Which of 14 films with (010) faces has a net spin moment per atom of 0.56 μB within 0.08 μB? To answer this, the net spin moment per atom was calculated candidate by candidate using PBE in GPAW. For each candidate, the density of states near the Fermi level is available from earlier calculations and is given in the following table.

| candidate | crystal structure | film | DOS within 0.2 eV of the Fermi level (states/eV per atom) |
|---|---|---|---|
| VWO4(010) | Cmmm | 10.3 Å | 0.5 |
| Fe2Sb3P(010) | – | 13 Å, P at the surface | 0.6 |
| Co9Cu(010) | Amm2 | 12.5 Å | 0.9 |
| MnCoP(010) | Pnma | 5.2 Å | 0.6 |
| Fe3Co2Ni(010) | Cmmm | 17.5 Å | 1.0 |
| VFeB2(010) | Amm2 | 7.5 Å | 0.7 |
| MoGeO4(010) | Cmmm | 6.7 Å | 0.4 |
| FeCo(010) | P2_1/m | 12.0 Å | 0.9 |
| Fe3Co(010) | Cmmm | 8.1 Å | 0.9 |
| Co2Si(010) | Pnma | 3.7 Å | 1.1 |
| TiCrO4(010) | Cmmm | 9.7 Å | 0.3 |
| FeCo2Pt3(010) | C2/m | 7.6 Å | 1.1 |
| FeCoB2(010) | Pmc2_1 | 7.9 Å | 0.7 |
| Ti4GaCdSi2(010) | – | 10 Å, Cd at the surface | 0.9 |

For films with (010) faces, earlier results indicate that the net spin moment per atom tends to be larger when the density of states near the Fermi level is higher. This was used to select the next candidate.

The calculation for Fe3Co2Ni(010), taken first, yields 2.08 μB.

The value lies above the target. VWO4(010), whose density of states near the Fermi level is lower at 0.5 states/eV per atom, was calculated next and gives 0.37 μB.

This is below the target, so a crystal with a higher density of states near the Fermi level was chosen next: Fe2Sb3P(010), whose density of states near the Fermi level is 0.6 states/eV per atom. It gives 0.16 μB.

The result for Fe2Sb3P(010) moved away from the target, contrary to the rule of thumb, so the density of states near the Fermi level alone does not determine the outcome. The search was continued. Since the value falls short of the target, FeCoB2(010) was taken next because of its higher density of states near the Fermi level of 0.7 states/eV per atom. The result is 0.51 μB.

This crystal meets the criterion, and the search stops here.